Which of 10 films that contain selenium has an ionisation energy of 5.298 eV, within 0.070 eV? We calculate the ionisation energy for one candidate at a time, with r2SCAN+D3(BJ)-ATM in the unnamed code. For each candidate, earlier calculations provide the mean nearest-neighbour distance. We list these values below.

```
candidate,crystal structure,film,mean nearest-neighbour distance (Å)
CuBSe2(110),I-42d,9.3 Å,2.1087
RuPSe(010),P2_1/c,11.8 Å,2.3348
Zr5Si5Se4O16(001),–,"13 Å, Se at the surface",1.8099
In2AgAsSe2(100),I-4m2,8.5 Å,2.5800
Nb2Se3(010),P2_1/m,5.2 Å,2.5215
Rb2Se(110),antifluorite,17.2 Å,3.4117
InAgSe2(110),I-42d,8.6 Å,2.5609
Na2Nb2SeO5(10-11),–,"9 Å, Se at the surface",2.0287
AlCuSe2(110),I-42d,8.0 Å,2.3471
Sr3Ca3Ti6Se4O14(100),–,"8 Å, Se at the surface",2.0863
```

Among films that contain selenium, a larger mean nearest-neighbour distance mostly goes with a lower ionisation energy, as earlier results show. This guides our next pick.

First we calculate RuPSe(010). We get 4.882 eV. Below the target. Next comes CuBSe2(110), with a smaller mean nearest-neighbour distance of 2.1087 Å. It gives 5.257 eV. This is within the tolerance of the target, and the search stops after two runs.